At which strain along [0001] under uniaxial stress does the volume per atom of TaNbC2 (R-3m) equal 11.018 Å³, within 0.006 Å³? The question is answered by PBEsol calculations in the unnamed code. Results may be obtained at 0, +0.75, +1.5 and +2.25 %, but not at intermediate or other settings.

The search begins at +1.5 %, where the result is 11.057 Å³. At this stage the result was too high. It is known that stretching a crystal usually gives it more volume. Accordingly, the search moved to +0.75 %, where the calculated value was 11.018 Å³. This satisfies the tolerance. In total the search comprised two runs.